Calculations with PET-OMat-S in UPET 0.3.1 are used to find a suitable biaxial strain in the (001) plane for Na2LiCo3O6 (C2/m). The target is an in-plane stress of -6.123 GPa. The tolerance is 0.800 GPa. The available settings are limited to -3, -1.5, +1.5 and +3 %.

The search starts at -1.5 %. The result is -3.733 GPa.

The current value is too high. It is known that more stretching needs more tensile stress. The search therefore moves to -3 %, which gives -7.944 GPa. The search ends without a match. The settings -3 % and -1.5 % are adjacent, and their results bracket the target of -6.123 GPa. Neither is close enough. The nearest result is -7.944 GPa, from -3 %. Interpolating linearly between them gives about -2.4 %.